## Finding the pressure at which Ga2In3BN6 (P3m1) reaches a target lattice parameter c

We want the pressure at which Ga2In3BN6 (P3m1) has a lattice parameter c of 16.19 Å. A tolerance of 0.01 Å is allowed. The runs use PBE in VASP 6.6.1. Runs are possible only at 0, 2.5, 5 and 7.5 GPa.

At 0 GPa, the first run gives 16.30 Å. We try 2.5 GPa next, because the value is too high and pressure usually shortens the lattice parameters. The run gives 16.24 Å. From the last two runs, a linear estimate gives about 4.6 GPa. The closest setting we can use is 5 GPa. This gives 16.19 Å. Close enough. The search stops after three runs.